We seek a crystal among 12 films with (11-20) faces with an electron affinity of 4.31 eV, within 0.04 eV. The electron affinity is computed for one candidate at a time. The calculations use PBE in Quantum ESPRESSO. The band gap of every candidate is known from earlier calculations. It is shown below.

```
candidate         crystal structure                    film  band gap (eV)
SnPbO2(11-20)                   R3m                   7.6 Å            1.4
Ga4BiSbP2(11-20)                  –  8 Å, Bi at the surface            1.0
LiScS2(11-20)                  R-3m                   7.4 Å            2.0
MgZnSeS(11-20)                 P3m1                  16.1 Å            2.2
Cd2TeS(11-20)                     –  8 Å, Te at the surface            1.8
Ga3In2As5(11-20)                R3m                   8.4 Å            1.0
Ge3Sn(11-20)                    R3m         6.4 Å, H-capped            0.9
AlIn4As4P(11-20)                R3m                   4.3 Å            1.7
LuAlO3(11-20)                   R3c                   7.9 Å            3.7
ZnSiAsP(11-20)                  R3m                   7.8 Å            0.1
BiSb(11-20)                     R3m                   6.7 Å            0.3
SiSn(11-20)                    R-3m         8.5 Å, H-capped            0.8
```

For films with (11-20) faces, band gaps and electron affinities mostly move in opposite directions in earlier results. So a larger band gap points to a smaller electron affinity. The choice follows this rule.

1. First candidate: MgZnSeS(11-20), with an electron affinity of 3.81 eV.
2. The value is too low. We choose SnPbO2(11-20), whose band gap is smaller, at 1.4 eV. It returns 3.22 eV.
3. This result of SnPbO2(11-20) runs against the guide. So the band gap is not the only thing that counts. We go on with the search. We are below the target, so we move to BiSb(11-20), with a smaller band gap of 0.3 eV. Its result is 4.32 eV.

This crystal meets the target of 4.31 eV. The search stops here.